# Finding a crystal with a given mean nearest-neighbour distance among crystals of space group Cmc2_1

Among 11 crystals of space group Cmc2_1, we look for one with a mean nearest-neighbour distance of 2.50 Å ± 0.03 Å. Candidates are calculated one by one with r2SCAN+D3(BJ) in the unnamed code. The mean atomic mass of each candidate is known in advance and given below.

```
candidate  mean atomic mass (u)
AlGa2N3                      35
B3Sb2P                       51
K2SeS2                       44
Al2InN3                      35
In2Se3                       93
Ge2N2O                       38
Ag2SnSeS2                    80
K2Se3                        63
SiS                          30
AlHO2                        15
Ga2InN3                      49
```

Earlier results for crystals of space group Cmc2_1 show that those with a higher mean atomic mass mostly have a larger mean nearest-neighbour distance. This guides the choice.

For Ge2N2O, the first candidate, the calculated mean nearest-neighbour distance is 1.78 Å.

The last result is below the target, so K2Se3 follows, whose mean atomic mass of 63 u is higher. It yields 2.75 Å.

A straight line through the last two results puts the target at a mean atomic mass of about 57 u. Of the remaining candidates, B3Sb2P comes nearest (51 u) and gives 2.05 Å.

The search ends without a match. Based on the results so far and the rule guiding the search, the wanted crystal should have a mean atomic mass between 51 u and 63 u, but none of the untried candidates falls in that range. The closest result was that of K2Se3, at 2.75 Å.